## Strain along [001] under uniaxial stress needed for a given volume per atom in CsCaBr3 (cubic perovskite)

Calculations with r2SCAN+D3(BJ), run in GPAW, were used to find the strain along [001] under uniaxial stress that brings the volume per atom of CsCaBr3 (cubic perovskite) to 36.41 Å³, allowing a deviation of 0.02 Å³. For this question the available runs cover -0.5, 0, +0.5 and +1 % only.

Starting at 0 %, the calculation gives 36.55 Å³.

The value so far is too high, and since stretching a crystal usually gives it more volume, the next setting to try is -0.5 %, which gives 36.42 Å³. The result lies within the allowed deviation from the target, so the search ends after two runs.